The aim is to find the biaxial strain in the (001) plane at which HfSi2GeO8 (Imm2) has a band gap of 2.63 eV, to within 0.01 eV. Each trial setting is calculated with AM05 using VASP. The crystal structures used here had been relaxed beforehand with PBEsol. Runs are available at -2, -1, 0, +1 and +2 % and at no other settings.

A first calculation at 0 % returns 2.72 eV. That is above the target. To learn which way to go we need a second point, and at +2 % the result is 2.63 eV. With this result inside the tolerance, we stop after two runs.